Calculations with PBEsol, run in GPAW, were set up to find the biaxial strain in the (100) plane at which the volume per atom of MnCdSe2 (Cm) reached 26.5 Å³, give or take 0.1 Å³. Only a fixed set of settings was available for the simulations: 0, +1, +2 and +3 %.

A first calculation at 0 % yielded 25.7 Å³. With the current value too low, the search drew on a basic fact: stretching a crystal usually gives it more volume. Following it, the next run was made at +1 % and gave 26.0 Å³. Drawing a straight line through the two latest results suggested about +2.7 %. The nearest setting, +3 %, gave 26.5 Å³. This result fell within the tolerance, so no further runs were needed. In all, the search took three runs.

The table that follows records all the runs in the order they took place.

| strain (%) | volume per atom (Å³) |
|---|---|
| 0 | 25.7 |
| 1 | 26.0 |
| 3 | 26.5 |